The question is which thickness of a film with (10-10) faces brings the band gap of MgTe (wurtzite) to 2.492 eV, within 0.020 eV. Each run uses PBE in Quantum ESPRESSO. Runs can be made at 4, 8, 12 and 16 Å and at no other settings.

Starting at 12 Å gives 2.425 eV.

This is below the target. To find the direction, a second run follows at 4 Å, giving 2.840 eV.

One side of the target is at 4 Å, the other at 12 Å. The run at 8 Å, between them, gives 2.486 eV.

That meets the target of 2.492 eV within tolerance. The search stops here, after three runs.